# Control of the volume per atom of Sn2OF2 (P4_2/nmc) by strain along [100] under uniaxial stress

At which strain along [100] under uniaxial stress does the volume per atom of Sn2OF2 (P4_2/nmc) reach 16.687 Å³, within 0.010 Å³? We answer this with PBEsol calculations in GPAW. Calculations are available only at 0, +1, +2 and +3 %.

At 0 %, the result is 16.540 Å³. The result so far is too low. Given that stretching a crystal usually gives it more volume, +2 % is run next and yields 16.691 Å³. The result lies within tolerance, so the search stops after two runs.